We want the thickness of a film with (110) faces at which GaP (zinc blende) has an electron affinity of 4.024 eV, within 0.006 eV. To find it, runs are made with revPBE in GPAW. All structures had first been relaxed with PBE, and the calculations were then done on them. Only the settings 3.9, 7.8, 11.7 and 15.6 Å are available for calculation.

We begin at 11.7 Å, which gives 4.007 eV. The result falls short of the target, but it does not tell us which way to go. A second run at 15.6 Å gives 4.021 eV. That is close enough to the target to count, and the search ends here.